We looked for a band gap of 0.8 eV, within 0.1 eV, among 8 crystals of space group P2_1/m. One candidate at a time was calculated with LDA in FLEUR. The calculations used structures that had previously been relaxed with r2SCAN+D3(BJ).

The table below gives the known mean atomic mass for each candidate.

```
candidate,mean atomic mass (u)
ScSbTe2Se,100
MgSnO2,44
MoTe2,117
GeSeS,61
ReMoS4,68
Mo2SeS3,61
SnSeS,77
ZrS3,47
```

The search is guided by a trend seen in earlier results for crystals of space group P2_1/m. In these, a higher mean atomic mass is mostly accompanied by a smaller band gap.

The first calculation, for ZrS3, gave 1.0 eV.

The last result exceeded the target. We therefore moved to a higher mean atomic mass and calculated Mo2SeS3 (61 u), obtaining 0.7 eV.

It is therefore the crystal that was looked for. The search required two runs.